## Finding the biaxial strain in the (11-20) plane that gives MgZnCdO3 (P3m1) a chosen density

Let me now determine at which biaxial strain in the (11-20) plane the density of MgZnCdO3 (P3m1) equals 6.679 g/cm³ to within 0.010 g/cm³. I calculate it with LDA, running CP2K. The runs I have available cover -2, -1, 0, +1 and +2 % and nothing in between.

I begin at 0 %, which gives 6.611 g/cm³. The current result is too low. I use the fact that stretching a crystal usually lowers its density, so -1 % is the natural next step. It gives 6.684 g/cm³. That is within the tolerance, so I stop here.